This workflow looks for the biaxial strain in the (001) plane that brings the maximum zone-centre phonon frequency without LO shift of CoSi (P2_13) to 430.1 cm⁻¹, allowing a deviation of 0.4 cm⁻¹, and answers the question with PET-OMAD-S calculations in UPET. No runs can be made between the listed settings, which are -0.5, 0, +0.5 and +1 %.

At 0 %, the starting point, the result is 433.8 cm⁻¹. The value lies above the target. Since one run alone does not reveal the direction, a second run is made at +1 %, which gives 429.0 cm⁻¹. The target lies between the results at 0 % and +1 %, so the next run is at +0.5 %, between the two. It gives 431.1 cm⁻¹. Between +0.5 % and +1 %, two neighbouring settings, the result crosses the target of 430.1 cm⁻¹, although neither run lands within the tolerance. The workflow reports +0.5 % as the closest, with 431.1 cm⁻¹, and notes that interpolating linearly between the two results gives about +0.74 %.